**Screening crystals that contain indium by maximum zone-centre phonon frequency without LO shift**

I look among 11 crystals that contain indium for one with a maximum zone-centre phonon frequency without LO shift of 649.52 cm⁻¹ within 20.00 cm⁻¹, calculating each candidate in turn with PBEsol in VASP. The table gives the known mean atomic mass of each candidate.

| candidate | structure | mean atomic mass (u) |
|---|---|---|
| Zr3In | I4/mmm | 97 |
| Ta3InC | Pm-3m | 134 |
| In2TeS | Pmn2_1 | 97 |
| Y2ScInN4 | P4mm | 49 |
| KInTe2 | I4/mcm | 102 |
| YInAg2 | Heusler | 105 |
| InAuSb2 | P3m1 | 139 |
| ScGa2InO6 | P-3m1 | 40 |
| In4Cu | Ccce | 105 |
| AlInPt | half-Heusler | 112 |
| AlInS3 | R-3 | 48 |

Among crystals that contain indium, those with a higher mean atomic mass have mostly shown a lower maximum zone-centre phonon frequency without LO shift in earlier results. I relied on this when selecting candidates.

YInAg2 comes first, and its maximum zone-centre phonon frequency without LO shift is 164.41 cm⁻¹. The last result falls short, so I turn to AlInS3, whose mean atomic mass of 48 u is lower. This gives 377.03 cm⁻¹. To bring the value up, I pick ScGa2InO6, with a lower mean atomic mass (40 u), and get 664.78 cm⁻¹. This crystal meets the target of 649.52 cm⁻¹, which ends the search.